Candidates from antimony-doped crystals with a required substitution energy

The question here is which of 10 antimony-doped crystals has a substitution energy of 1.076 eV, within 0.090 eV. The substitution energy is calculated one candidate at a time with PBE in the unnamed code. Previous calculations have established the distance to the site's neighbours of each candidate. These values are collected here.

| candidate | crystal structure | defect | mean distance to neighbours (Å) |
|---|---|---|---|
| InTe | – | Sb-doped, sheet, cell of 36 atoms | 2.817 |
| SiSn | Pmma | Sb-doped, cell of 32 atoms | 2.757 |
| MoSiC2 | P6_3mc | Sb-doped, cell of 32 atoms | 2.129 |
| AlGaCu2Se4 | I-4 | Sb-doped, cell of 32 atoms | 2.571 |
| SiGeSnN4 | P2_1/m | Sb-doped, cell of 28 atoms | 2.067 |
| CdSnTe3 | R3m | Sb-doped, cell of 35 atoms | 3.122 |
| SiGe4Sn3 | P-43m | Sb-doped, cell of 32 atoms | 2.718 |
| Zn2GeSnN4 | Pc | Sb-doped, cell of 32 atoms | 2.037 |
| Ge2Sn3C | P3m1 | Sb-doped, cell of 24 atoms | 2.665 |
| FeCu2GeS4 | I-42m | Sb-doped, cell of 32 atoms | 2.550 |

Among antimony-doped crystals, a larger distance to the site's neighbours has mostly gone together with a lower substitution energy in earlier results. The search uses this as a guide.

1. The search begins with Sb-doped SiGe4Sn3. Its calculated substitution energy is 0.517 eV.
2. This is too low, so a crystal with a smaller distance to the site's neighbours is next: Sb-doped FeCu2GeS4, whose distance to the site's neighbours is 2.550 Å. It gives 1.071 eV.

It matches the target of 1.076 eV within the tolerance, and the search stops after two runs.